We search 11 point defects in crystals that contain hafnium for a change in volume per atom of -2.72 %, allowing a tolerance of 0.07 %. Each candidate is treated individually with the unnamed code at the rVV10 level.

Previously calculated values of the distance to the site's neighbours are available for all candidates and are reported in the table that follows.

| candidate | crystal structure | defect | mean distance to neighbours (Å) |
|---|---|---|---|
| Hf4TaTe4S6 | P-3m1 | Cl-doped, cell of 60 atoms | 2.6753 |
| Hf3Te4S2 | P3m1 | I-doped, cell of 36 atoms | 2.9827 |
| HfSnSeS3 | P3m1 | As-doped, cell of 24 atoms | 2.7659 |
| Hf3TaTeSe7 | P3m1 | Nb-doped, cell of 48 atoms | 2.6910 |
| HfIn2Se3 | P2_1/m | Pb-doped, cell of 24 atoms | 3.2586 |
| ZrHf3S8 | P-3m1 | Y-doped, cell of 36 atoms | 2.7048 |
| HfPtTe2Se2 | P3m1 | Bi-doped, cell of 24 atoms | 2.7819 |
| Hf2PtS6 | P-3m1 | As-doped, cell of 36 atoms | 2.6800 |
| ZrHfTiS6 | P3m1 | Sb-doped, cell of 36 atoms | 2.8798 |
| Hf3Te2S4 | P3m1 | Ta-doped, cell of 36 atoms | 2.5408 |
| HfSe2 | CdI2 type | 11.1% Ru | 2.6188 |

For point defects in crystals that contain hafnium, prior data suggest that the distance to the site's neighbours and the change in volume per atom rise together: a larger distance to the site's neighbours mostly coincides with a larger change in volume per atom. This relation is used to guide the search. Calculation of the change in volume per atom of Pb-doped HfIn2Se3, the first candidate, gives -0.08 %. With the result too high, Y-doped ZrHf3S8 is selected for its smaller distance to the site's neighbours (2.7048 Å). Its calculated value is 0.50 %. The result for Y-doped ZrHf3S8 moved away from the target, contrary to the rule of thumb, indicating that the distance to the site's neighbours is not the only factor. The search continues. With the result too high, HfSe2 with 11.1% Ru is selected for its smaller distance to the site's neighbours (2.6188 Å). Its calculated value is -2.67 %. This identifies the crystal sought, and no further candidates need to be examined.